# Tuning the band gap of Al2GaN3 (P-3m1) through the biaxial strain in the (10-10) plane

We want to know the biaxial strain in the (10-10) plane for which the band gap of Al2GaN3 (P-3m1) comes to 2.68 eV within 0.06 eV. Calculations with PBEsol, carried out in FLEUR, will tell us. You are limited to the settings 0, +1.2, +2.4 and +3.6 %, and no runs can be made at values in between.

We begin with a run at 0 %, which gives 2.83 eV. Since the first run already sat at an end of the range and came out too high, the search can only move the other way. +2.4 % gives 2.23 eV. The target now lies between the results at 0 % and +2.4 %, so we try +1.2 %, which lies between them. It gives 2.52 eV. The search ends without a match. The neighbouring settings 0 % and +1.2 % give results on either side of the target of 2.68 eV, but neither falls within the tolerance. The closer of the two is 0 %, with 2.83 eV, and a straight line between the two results would reach the target at about +0.6 %.